The task: find the biaxial strain in the (001) plane at which Ni3Pt3Si2Ge (I-4m2) has a mean nearest-neighbour distance of 2.4112 Å, within 0.0007 Å. We use PBE in CP2K 2026.2 for each run. Pick from -0.75, 0, +0.75 and +1.5 %. Those are the only settings we can run.

The first run, at 0 %, gives 2.4019 Å. The last value was too low. Since stretching a crystal usually moves its atoms apart, the right move is toward +0.75 %. The result there is 2.4068 Å. A straight line through the last two points meets the target at roughly +1.42 %. So we try +1.5 % next. The result is 2.4109 Å. That is within the tolerance, so the search stops here.